This page records a search for the strain along [010] under uniaxial stress that gives Al2AsP (Pmn2_1) a transverse strain of 0.6 %, within 0.1 %. All runs were made with PBEsol in VASP. Runs can be performed at the following settings only: -2.4, -1.2, +1.2 and +2.4 %.

A first run at +1.2 % gives -0.3 %. Because a crystal that is stretched in one direction usually shrinks across it, a value that is too low indicates on which side the next setting should lie. The setting -1.2 % was taken and yielded 0.3 %.

From a straight line through the last two results, the target is expected near -2.4 %. The run is made at -2.4 % and gives 0.6 %. Since the tolerance is satisfied, the search stops at this point, after three runs.